A target maximum zone-centre phonon frequency without LO shift among crystals that contain hafnium

Among 17 crystals that contain hafnium, the aim is one with a maximum zone-centre phonon frequency without LO shift of 784.06 cm⁻¹, give or take 20.00 cm⁻¹. The maximum zone-centre phonon frequency without LO shift is calculated with SevenNet-0 in SevenNet 0.13.0 for one candidate after another.

As a starting point, here is the mean nearest-neighbour distance of each candidate from earlier calculations.

| candidate | structure | mean nearest-neighbour distance (Å) |
|---|---|---|
| Mg2ZrHfO6 | I4/m | 2.12 |
| LiHf5 | P-62m | 2.98 |
| BaCaHf2O6 | Pmm2 | 2.17 |
| HfSi2GeO8 | Pmmm | 1.84 |
| Hf3Pt2Si3 | Cmcm | 2.54 |
| HfTa2Si6 | C222 | 2.59 |
| BaSrHfTiO6 | P4/nmm | 2.18 |
| HfWN | P3m1 | 2.22 |
| SrHfTi2O6 | P4/mmm | 2.08 |
| Hf2TiVSi4 | Pm | 2.51 |
| HfTiIn2Si2 | P-3m1 | 2.79 |
| Hf5Al2C3 | R-3m | 2.42 |
| HfMoCN | R3m | 2.20 |
| ZrHfSO | P3m1 | 2.42 |
| Hf2TiWC4 | C2/m | 2.21 |
| Hf2Ta5C7 | I4/mmm | 2.24 |
| Y2Hf2O7 | Fd-3m | 2.13 |

A useful pattern holds for crystals that contain hafnium in earlier results: a larger mean nearest-neighbour distance mostly comes with a lower maximum zone-centre phonon frequency without LO shift.

1. To begin, Hf2TiVSi4 is calculated. Its maximum zone-centre phonon frequency without LO shift is 427.60 cm⁻¹.
2. Since the value is below the target, SrHfTi2O6 follows, its mean nearest-neighbour distance of 2.08 Å being smaller. It returns 765.82 cm⁻¹.

This crystal fits, and the search ends here.